Here I look among 14 crystals that contain lead for one with a volume per atom of 22.342 Å³ within 0.900 Å³, calculating each candidate in turn with AM05 in SIESTA 5.4.2. Known in advance is the mean atomic mass of each candidate, as follows.

<table>
<tr><th>candidate</th><th>structure</th><th>mean atomic mass (u)</th></tr>
<tr><td>Ga4Pb</td><td>P4/nbm</td><td>97</td></tr>
<tr><td>CdPb2Se2S</td><td>Immm</td><td>119</td></tr>
<tr><td>SiSn5Pb4</td><td>R3m</td><td>145</td></tr>
<tr><td>LaPb3</td><td>Cu3Au type</td><td>190</td></tr>
<tr><td>Si6Ge3PbC4</td><td>R3m</td><td>46</td></tr>
<tr><td>Zn2Pb6Te5Se3</td><td>Amm2</td><td>141</td></tr>
<tr><td>PbTe</td><td>rock salt</td><td>167</td></tr>
<tr><td>Mg3PbSe2S2</td><td>Cmmm</td><td>63</td></tr>
<tr><td>HfCuPbO4</td><td>I4mm</td><td>73</td></tr>
<tr><td>GePb2Se2S</td><td>Immm</td><td>113</td></tr>
<tr><td>VPbS2</td><td>P6_3/mmc</td><td>81</td></tr>
<tr><td>BaPbO3</td><td>cubic perovskite</td><td>79</td></tr>
<tr><td>AuPb2</td><td>I4/mcm</td><td>204</td></tr>
<tr><td>SrTl2PbI6</td><td>C2/m</td><td>146</td></tr>
</table>

I choose using a trend from earlier results for crystals that contain lead: where the mean atomic mass is higher, the volume per atom is mostly larger as well.

I begin with PbTe and get a volume per atom of 34.218 Å³.

To bring the value down I need a lower mean atomic mass, so I calculate Ga4Pb (97 u) and find 21.795 Å³.

This crystal is the answer, and I need no further candidates.